The strain along [0001] under uniaxial stress is sought at which Mg2Cd3Te5 (R3m) has a transverse strain of -0.62 % within 0.06 %. Each run is a PBEsol calculation in VASP. The choice of setting is restricted to -2, -1, +1 and +2 %.

First run: -1 %, with 0.29 %. With the value too high and given that a crystal that is stretched in one direction usually shrinks across it, the next run uses +2 %. It gives -0.58 %. The target -0.62 % is met within the tolerance, which ends the search after two runs.